For Cd6SeS5 (Cm), the lattice parameter c depends on the share of S replaced by Te. The aim is to find the setting that gives 10.7055 Å within a tolerance of 0.0400 Å, and PET-OMat-S calculations in UPET 0.3.1 are used for this. It is assumed that runs are possible at 0, 20, 60, 80 and 100 % and at no other settings.

A starting value of 10.8248 Å is obtained at 80 %.

The value exceeds the target, but one run does not show which way to go. A further run at 60 % is made, and 10.6190 Å is obtained. Between 60 % and 80 %, which are neighbours among the available settings, the result passes through 10.7055 Å. Neither value is within the tolerance, however. The setting 60 % comes closest, giving 10.6190 Å. If a straight line is drawn between the two results, the target is met at about 68 %.